# Setting pressure for a target mean nearest-neighbour distance in NbMo (Cmmm)

The question is at which pressure the mean nearest-neighbour distance of NbMo (Cmmm) reaches 2.72 Å, within 0.01 Å. Calculations with PBE in VASP 6.6.1 answer it. Each run must use one of the settings 0, 4, 8 and 16 GPa.

The search starts at 0 GPa. The value there is 2.78 Å. The result up to now is too high. The relevant fact is that pressure usually brings the atoms closer together. This points toward 8 GPa. At 8 GPa the value is 2.75 Å. A straight line through the last two runs reaches the target at about 16.0 GPa. The nearest available setting is 16 GPa. It gives 2.72 Å. This value counts as a match for the target of 2.72 Å. The search ends here.